Tuning the in-plane stress of InAgAsCl (P3m1) by biaxial strain in the (0001) plane

The question is which biaxial strain in the (0001) plane gives InAgAsCl (P3m1) an in-plane stress of 1.610 GPa, within 0.200 GPa. Runs at several settings with PBEsol in the unnamed code answer it. For reference, the available settings are -2, -1, +1 and +2 %, and no others.

At +1 %, the first calculation yields 0.793 GPa.

It is known that more stretching needs more tensile stress. With the current value too low, the next setting to try is +2 %, which yields 1.536 GPa. This lies within the tolerance, so the search ends after two runs.